### Finding the biaxial strain in the (001) plane that gives SiS2 (I-42d) a chosen minimum direct gap

At which biaxial strain in the (001) plane does the minimum direct gap of SiS2 (I-42d) reach 2.96 eV, to within 0.01 eV? We answer this with PBE+D3(BJ) calculations in CP2K 2026.2. We can run the calculations at -1.5, -0.75, 0, +0.75 and +1.5 %, and at no other settings.

At 0 %, the first result is 2.92 eV. The value is below the target. Since one run gives no direction, we try +0.75 % next, which gives 2.96 eV. That is within the tolerance, which ends the search after two runs.